Using B3PW91 in VASP, I look for the shear strain between [100] and [001] at which the band gap of BaTiO3 (Amm2) equals 4.117 eV, within 0.008 eV. The crystal structures come from an earlier relaxation with r2SCAN. For this exercise, runs are possible at 0, +1.12, +2.25 and +3.38 % only.

Starting at 0 %, I obtain 4.027 eV. Too low on the first run, at a setting that cannot be pushed further: so the remaining candidates all lie on one side. The next run uses +1.12 % and gives 4.113 eV. That is close enough to 4.117 eV, and the search ends.